Among 11 crystals that contain barium, the aim is to find one with a volume per atom of 13.171 Å³, within 0.400 Å³, by calculating the volume per atom with SCAN in VASP for one candidate after another. The following table gives the known mean atomic mass of each candidate.

```
candidate           mean atomic mass (u)
BaSrZrSnO6 (I-4)                      53
BaTiS3 (Amm2)                         56
Ba2TaBiO6 (C2/m)                      76
BaTiAl2O6 (P4/mmm)                    34
BaHfN2O8 (P-3m1)                      39
BaTiO3 (R3m)                          47
BaTiS3 (R3m)                          56
Ba2ZrSnO6 (Fm-3m)                     58
Ba2HfO4 (I4/mmm)                      74
BaCl2 (fluorite)                      69
Ba2ZrHfO6 (Fm-3m)                     64
```

Earlier results for crystals that contain barium show that those with a higher mean atomic mass mostly have a larger volume per atom, which guides the choice among these candidates.

To begin with, BaCl2 is calculated and yields 32.637 Å³. Next, because the value is too high, comes BaHfN2O8, whose mean atomic mass of 39 u is lower. Its result is 13.238 Å³. Since this is within the tolerance of the target value, this crystal is the one that was looked for, found after two runs.